## Selection of a crystal with a target work function from films that contain oxygen

The aim is to identify which of 14 films that contain oxygen has a work function of 2.85 eV within 0.10 eV. Candidates are calculated one after another with r2SCAN in the unnamed code.

Earlier calculations provide the mean nearest-neighbour distance for each candidate. These values are collected below.

```
candidate           crystal structure                     film  mean nearest-neighbour distance (Å)
TiIrO4(100)                         –   10 Å, O at the surface                                 1.91
TaMoO4(100)                      Cmmm                   13.9 Å                                 1.97
Sr2CrO4(001)                   I4/mmm                   12.5 Å                                 2.10
Ba2CoAg2Se2O2(100)             I4/mmm                    6.0 Å                                 2.41
Hf2SeO3(110)                        –  11 Å, Se at the surface                                 2.12
Nb2VWO8(010)                     Cmm2                    6.8 Å                                 1.93
SrCu2O3(100)                     Cmmm                    9.8 Å                                 1.99
MgZn4O5(100)                     C2/m                    8.7 Å                                 1.98
YWO4(010)                        Cmmm                    6.9 Å                                 2.00
TiNb3O8(010)                     Cmmm                    6.9 Å                                 1.93
Sr4As2O(100)                        –   7 Å, Sr at the surface                                 2.74
TiNbO4(100)                     I-4m2                    5.9 Å                                 1.90
Ba2IrO4(001)                   I4/mmm                    6.5 Å                                 2.24
RuWO4(100)                       Cmmm                    6.8 Å                                 1.89
```

Among films that contain oxygen, earlier results show that the work function is mostly smaller where the mean nearest-neighbour distance is larger. The candidates are chosen with this in mind.

The first candidate is MgZn4O5(100), for which a work function of 4.91 eV is obtained. This result is above the target, so a crystal with a larger mean nearest-neighbour distance is taken next: Ba2CoAg2Se2O2(100), whose mean nearest-neighbour distance is 2.41 Å. It gives 3.67 eV. From the last two results, a linear estimate points to a mean nearest-neighbour distance of roughly 2.69 Å. Among those left, Sr4As2O(100) is closest with 2.74 Å. It returns 2.88 eV. This is within the tolerance around the target of 2.85 eV, so this crystal is the one sought. The search is ended after three runs.